Calculations with PBE in the unnamed plane-wave code are used to find out which biaxial strain in the (001) plane brings the maximum zone-centre phonon frequency without LO shift of RuTe2 (Pa-3) to 218.2 cm⁻¹, to within 0.5 cm⁻¹. Calculations can only be carried out at the following settings: 0, +1, +2 and +3 %.

Starting at 0 %, the calculated value is 222.1 cm⁻¹.

Since the first result was too high and it came from the setting at the very end of the range, the search had to move in the only direction left. This led to +1 %, which gave 218.5 cm⁻¹. The result is within the tolerance, so the search is complete after two runs.